Using UPET with PET-OMAD-S, we searched for the share of B replaced by Ga that brought the lattice parameter a of InBSb2 (P3m1) to 4.35 Å, within a tolerance of 0.02 Å. Only the settings 0, 25, 50, 75 and 100 % were available for the calculations.

The first run, at 0 %, gave 4.01 Å. An extreme setting was used first, and its result was too low. This left settings on one side only. Of these, 50 % was calculated next, with a result of 4.28 Å. The previous step moved toward the target without reaching it. A run further along, at 100 %, yielded 4.44 Å. A straight line through the last two runs reached the target at about 72 %. The nearest available setting, 75 %, gave 4.36 Å. This met the target of 4.35 Å within the tolerance, completing the search after four runs.